The question was which of 17 crystals of three elements has a transverse speed of sound of 1.838 km/s, to within 0.100 km/s. I calculated the transverse speed of sound for one candidate at a time with SevenNet-0 in SevenNet. The table below gives the mean nearest-neighbour distance for each candidate, taken from earlier calculations.

| candidate | structure | mean nearest-neighbour distance (Å) |
|---|---|---|
| Hf2AlCu | P3m1 | 2.706 |
| Re2SiGe | P2_1 | 2.418 |
| NaInS | P4/mmm | 2.708 |
| WMo3C4 | Pmm2 | 2.196 |
| ZnPdO2 | Pmna | 2.041 |
| Y2Si2O7 | Fd-3m | 1.913 |
| ScInSe2 | R3m | 2.862 |
| Lu2Hf2O7 | Fd-3m | 2.117 |
| Cr2SO9 | Cmmm | 1.725 |
| V10Si3Sn3 | P-62m | 2.469 |
| Sc3AlN4 | P4/mmm | 2.132 |
| Cu2PtRh | C2/m | 2.650 |
| NbAlO4 | Pbcn | 1.903 |
| GePb3Se4 | P4/mmm | 2.980 |
| ZrSiC2 | P6_3mc | 1.950 |
| AlInO3 | R-3c | 1.967 |
| RbTaN2 | R-3m | 2.341 |

Earlier results for crystals of three elements show that those with a larger mean nearest-neighbour distance mostly have a lower transverse speed of sound, and I used that to guide the choice. The search began with ZrSiC2, giving 3.722 km/s. Being above the target, this pointed towards a larger mean nearest-neighbour distance, so I took V10Si3Sn3 next, with a mean nearest-neighbour distance of 2.469 Å, and got 2.728 km/s. Drawing a straight line through the two latest results gives about 2.934 Å for the mean nearest-neighbour distance. GePb3Se4, at 2.980 Å, is the nearest of the remaining crystals, and its result was 1.772 km/s. So this is the crystal in question, and the search ended after three runs.